The question is which of 13 crystals that contain selenium reaches a band gap of 2.30 eV, within 0.10 eV. Candidates are calculated one after another using HSE06@PBE in GPAW 26.7.0. The crystal structures had been relaxed with PBEsol before these calculations. Candidates with their known mean atomic mass:

| candidate | mean atomic mass (u) |
|---|---|
| ZnCd3Te2Se2 (Cmm2) | 102 |
| Rb2CdSe2O6 (R-3m) | 49 |
| Ga4Te3Se3 (C2) | 90 |
| ZrHf3Se8 (I-42m) | 105 |
| Cd2SeS (Pmc2_1) | 84 |
| Mg2ZnCdSe4 (Pm) | 68 |
| Mg4Se3S (Cm) | 46 |
| Mg3TeSe2 (I-4m2) | 60 |
| Cd5HgSe3S3 (Cm) | 91 |
| MgInSe2I (P2/m) | 85 |
| Mg3HgSeS3 (P3m1) | 56 |
| MgPbSe2 (P3m1) | 97 |
| ZrHfSe4 (Pmmn) | 98 |

Guide for the choice: in earlier results for crystals that contain selenium, mean atomic mass and band gap mostly move in opposite directions, a higher mean atomic mass with a smaller band gap.

1. The search begins with Rb2CdSe2O6, whose band gap is 5.45 eV.
2. The value lies above the target. A higher mean atomic mass is called for, and ZnCd3Te2Se2, at 102 u, gives 1.33 eV.
3. A linear estimate from the last two results points to a mean atomic mass near 90 u. The closest remaining candidate is Ga4Te3Se3, at 90 u, which gives 1.17 eV.
4. Contrary to the rule of thumb, Ga4Te3Se3 moved away from the target, so the mean atomic mass is not all that matters. The search continues. Since the value is too low, Mg2ZnCdSe4 is tried next for its lower mean atomic mass of 68 u. It gives 2.36 eV.

This is the crystal sought, and the search ends.